Calculations with PBE, performed in VASP 6.6.1, are used to locate the biaxial strain in the (0001) plane at which Cd6Te5Se (P31m) has a minimum direct gap of 0.497 eV, within 0.004 eV. Calculations are available only at the following settings: 0, +0.8, +1.6 and +2.4 %.

An initial run is made at 0 %, and it gives 0.530 eV.
With the extreme setting of the first run giving too high a result, every remaining candidate lay on a single side of it. Of these, +0.8 % was tried next, and the calculation returned 0.526 eV.
The change was in the right sense but too small, and the search proceeds further, to +1.6 %, where the result is 0.495 eV.
With this result inside the tolerance, the search is complete after three runs.
Between the runs, the value should pass through exactly 0.497 eV at approximately +1.548 %.